For Nb5Co4W (P4/mmm) I looked for the strain along [001] under uniaxial stress that gives a volume per atom of 14.679 Å³, accepting a deviation of up to 0.007 Å³. The calculations were done with r2SCAN in VASP 6.6.1. I can run the calculation at -0.75, 0, +0.75 and +1.5 % and at no other setting.

A first calculation at 0 % yields 14.595 Å³.
The value so far is too low. Since stretching a crystal usually gives it more volume, I moved to +0.75 %, which gave 14.638 Å³.
A linear estimate from the last two points puts the target near +1.47 %. I ran the closest setting, +1.5 %, and got 14.681 Å³.
The result is within tolerance of the target, so no further runs are needed. Total: three runs.